**Finding the pressure that gives Al4C3 (R-3m) a target c-axis lattice thermal conductivity at 300 K**

At which pressure does the c-axis lattice thermal conductivity at 300 K of Al4C3 (R-3m) reach 25.92 W/(m K), within 0.30 W/(m K)? Calculations with PBEsol in VASP 6.6.1 answer this. Runs are possible only at 0, 2, 4 and 8 GPa.

A first run at 0 GPa yields 24.23 W/(m K). The first run was made at an end of the range, and its value falls short of the target. This leaves settings on one side only, and 2 GPa, run next, gives 25.72 W/(m K). The tolerance is met, which completes the search after two runs.